The biaxial strain in the (0001) plane is varied for AlCuO2 (P6_3/mmc). The aim is a minimum direct gap of 2.41 eV, with a tolerance of 0.01 eV. Quantum ESPRESSO 7.5 computes each run with PBEsol. The available settings are -2, -1, 0, +1 and +2 %. No others can be used.

We start at 0 %. The result is 2.45 eV. The result exceeds the target. We need a second point to see the trend. At +2 %, the value is 2.52 eV.

A straight line through the last two runs reaches the target at about -1.1 %. The nearest available setting is -1 %. It gives 2.42 eV. This is close enough. The search is complete after three runs.